### Crystals that contain indium: selection by mean nearest-neighbour distance

Which of 14 crystals that contain indium has a mean nearest-neighbour distance of 2.26 Å, within 0.03 Å? To answer this, the mean nearest-neighbour distance is computed with SevenNet-0, using SevenNet 0.13.0, for one candidate at a time.

Each candidate's mean atomic mass is known beforehand and appears in the following table.

```
candidate          mean atomic mass (u)
Al2In2BP5 (Cm)                       45
InPd (CsCl type)                    111
In4Ni6AuPd (Pmm2)                    93
In8NiAg3 (P422)                     108
AlIn2P3 (I-4m2)                      58
In2Co3Bi2 (C2/m)                    118
YScGaInN4 (Pmm2)                     47
SrCa3In2Pd4 (P1)                     86
In6As5P (Cm)                         91
In2Au3 (P-3m1)                      164
LuInCu2 (Heusler)                   104
GaInSe3 (R3c)                        84
InCuAgRh (Pmmm)                      97
Al3GaIn4N8 (Pm)                      45
```

Earlier results for crystals that contain indium indicate that the mean atomic mass and the mean nearest-neighbour distance mostly rise together. Candidates with a higher mean atomic mass are therefore expected to have a larger mean nearest-neighbour distance.

The first candidate is In2Au3, whose mean nearest-neighbour distance comes out as 2.83 Å.

Since the result is above the target, a crystal with a lower mean atomic mass is chosen next. This is InCuAgRh, whose mean atomic mass is 97 u, and its result is 2.78 Å.

The result lies above the target, so the search turns to Al2In2BP5, whose mean atomic mass of 45 u is lower. Its calculated value is 2.27 Å.

That result is within the tolerance, so this is the crystal that was sought.